## Finding a match for a specified effective electron mass among crystals of space group I-42m

We searched among 12 crystals of space group I-42m for one with an effective electron mass of 1.12 mₑ, within 0.05 mₑ, calculating the effective electron mass with r2SCAN in GPAW for one candidate at a time.

The candidates and their band gap, taken from earlier calculations, are summarised in the following table.

| candidate | band gap (eV) |
|---|---|
| Mg2AlCuSe4 | 1.9 |
| NaLaPb2O6 | 0.4 |
| CdAg2SiS4 | 1.4 |
| ZrHf2TiO8 | 3.8 |
| Cu2HgBr4 | 0.4 |
| LaAl2BiO6 | 3.0 |
| AlCd2AgS4 | 1.8 |
| K2CdSiS4 | 1.9 |
| SrTiAl2O6 | 1.7 |
| Zn2AlAgS4 | 2.4 |
| SrHfAl2O6 | 3.7 |
| AlGaIn2Sb4 | 0.6 |

Earlier results for crystals of space group I-42m show that those with a larger band gap mostly also have a larger effective electron mass, and this trend guided the choice among the candidates. The search started with CdAg2SiS4, whose effective electron mass comes out as 0.21 mₑ. As the value lies below the target, the search continued with LaAl2BiO6, which has a larger band gap of 3.0 eV and gives 0.31 mₑ. The value falls short of the target, and we therefore selected ZrHf2TiO8, whose band gap of 3.8 eV is larger. Its calculation gives 2.74 mₑ. A straight line through the last two results puts the target at a band gap of about 3.3 eV. Of those left, SrHfAl2O6 comes nearest (3.7 eV), and it gives 1.15 mₑ. This crystal is therefore the one sought, and the search ended after four runs.